# Searching crystals that contain germanium for a wanted minimum direct gap

To find which of 8 crystals that contain germanium has a minimum direct gap of 1.484 eV, within 0.200 eV, we run PBE calculations in Quantum ESPRESSO on one candidate at a time. Before these calculations, the structures had been relaxed with a different method, PBEsol. Here are the candidates with their known mean atomic mass:

\begin{tabular}{lr}
\hline
candidate & mean atomic mass (u) \\
\hline
Si3Ge2PbN8 (Pm) & 39.20 \\
Ge2SiN4 (Imma) & 32.77 \\
ZrSi2GeO8 (C2) & 29.00 \\
HgGeSe2 (Pmn2\_1) & 107.79 \\
Cs2GePbI6 (Fm-3m) & 130.71 \\
Ge3Sn3N8 (Imm2) & 49.01 \\
GeSn3O8 (C2/m) & 46.40 \\
Hf2GeO6 (C222) & 58.40 \\
\hline
\end{tabular}

Among crystals that contain germanium, a higher mean atomic mass mostly goes with a smaller minimum direct gap, according to earlier results. This helps us choose.

First comes GeSn3O8: 0.984 eV. The result is below the target, so we move to a lower mean atomic mass. The crystal Ge2SiN4, at 32.77 u, gives 2.438 eV. Fitting a straight line to the last two points suggests a mean atomic mass of about 41.71 u. The candidate closest to that is Si3Ge2PbN8 (39.20 u): 1.434 eV. So this is the crystal we wanted, found after three runs.